The question now is which of 15 crystals of space group Pm-3 has a density of 7.32 g/cm³, to within 0.40 g/cm³. I calculate the density with PET-OMat-S in UPET 0.3.1, one candidate at a time. I already know the mean atomic mass of all candidates. Here it is:

| candidate | mean atomic mass (u) |
|---|---|
| AlPtW6 | 165.64 |
| AlGaW6 | 149.97 |
| AgPtW6 | 175.75 |
| TiAlMo6 | 81.32 |
| Nb6AlIn | 87.40 |
| NiRuMo6 | 91.93 |
| Ti6ZnNi | 51.41 |
| Nb6InSn | 98.87 |
| V6GaPb | 72.82 |
| Nb6InCd | 98.08 |
| Nb6GaSn | 93.23 |
| Nb6AlSn | 87.89 |
| CoPtMo6 | 103.71 |
| V6CoRh | 58.44 |
| Hf6AlSn | 152.08 |

For crystals of space group Pm-3, I know from earlier results that the density mostly rises with the mean atomic mass. Where I need a higher density, I pick a candidate whose mean atomic mass is higher.

I start with NiRuMo6, whose density comes out at 10.21 g/cm³.

Too high, then. I move to V6CoRh, whose mean atomic mass is lower at 58.44 u, and get 7.40 g/cm³.

That meets the target 7.32 g/cm³ within the tolerance, so the search ends with this crystal.